Which of the crystals of four elements meets a target band gap

The aim is to find, among 8 crystals of four elements, one with a band gap of 1.8 eV, give or take 0.1 eV. Candidates are calculated one by one with RPBE in VASP 6.6.1.

The mean atomic mass of each candidate is already known and is listed below.

| candidate | mean atomic mass (u) |
|---|---|
| ScAl2InN4 (R3m) | 33.7 |
| Nb4Al2CN (P-3m1) | 56.5 |
| Ni3Pt3SiGe2 (Pm) | 103.9 |
| HfW3Mo2N6 (P-3m1) | 83.8 |
| SrCaTi2O6 (Fm-3m) | 31.9 |
| Al2GaInSb4 (P-4m2) | 90.7 |
| AlInAsP (P3m1) | 61.9 |
| Nb4Si2CN (P-3m1) | 56.7 |

Earlier results for crystals of four elements show that those with a higher mean atomic mass mostly have a smaller band gap, which helps guide the choice. The first candidate is Al2GaInSb4, with a band gap of 0.2 eV. That is too low, so a crystal with a lower mean atomic mass is next: ScAl2InN4, whose mean atomic mass is 33.7 u. It gives 1.6 eV. Below target. Next is SrCaTi2O6, chosen for its lower mean atomic mass (31.9 u), and it gives 1.8 eV. This crystal meets the target, so the search is done.